This section searches 15 cadmium-doped crystals for one whose change in volume per atom equals 2.388 %, allowing a deviation of 0.100 %. Each candidate is calculated separately in UPET 0.3.1 with PET-OMat-S. The following table lists the distance to the site's neighbours of the candidates, taken from earlier calculations.

```
candidate      crystal structure                      defect  mean distance to neighbours (Å)
GaInAsP                     P3m1  Cd-doped, cell of 32 atoms                             2.59
GaIn2AsP2                   P3m1  Cd-doped, cell of 36 atoms                             2.57
LuAl7Au3                    R-3c  Cd-doped, cell of 44 atoms                             2.70
NaCuO                     I4/mmm  Cd-doped, cell of 36 atoms                             2.16
Ga2In5As5P2                  R3m  Cd-doped, cell of 56 atoms                             2.60
MgHfB4                      Pmmm  Cd-doped, cell of 24 atoms                             2.58
Sc3GaO6                      R-3  Cd-doped, cell of 40 atoms                             2.28
Ga2CS                        R3m  Cd-doped, cell of 28 atoms                             2.29
Al4In4Sb3AsP4                R3m  Cd-doped, cell of 32 atoms                             2.64
CuAgHgSiSe4                  I-4  Cd-doped, cell of 32 atoms                             2.72
AlAsN2O                       Cc  Cd-doped, cell of 30 atoms                             2.17
GaCo                   CsCl type  Cd-doped, cell of 32 atoms                             2.60
GaIn2P3                     P3m1  Cd-doped, cell of 36 atoms                             2.61
ScBiTeO2                    I4mm  Cd-doped, cell of 25 atoms                             2.43
Sr2AgPtAs2                 P-6m2  Cd-doped, cell of 24 atoms                             2.60
```

Among cadmium-doped crystals, a larger distance to the site's neighbours has generally been found to accompany a smaller change in volume per atom in earlier results. The selection of candidates is guided accordingly.

As the first candidate, Cd-doped Sc3GaO6 is calculated, yielding a change in volume per atom of 2.711 %. Since the result exceeds the target, the next candidate is chosen with a larger distance to the site's neighbours. This is Cd-doped Ga2CS, with a distance to the site's neighbours of 2.29 Å, and its calculation yields 2.437 %. With this result, the crystal sought has been found, the target of 2.388 % having been met after two runs.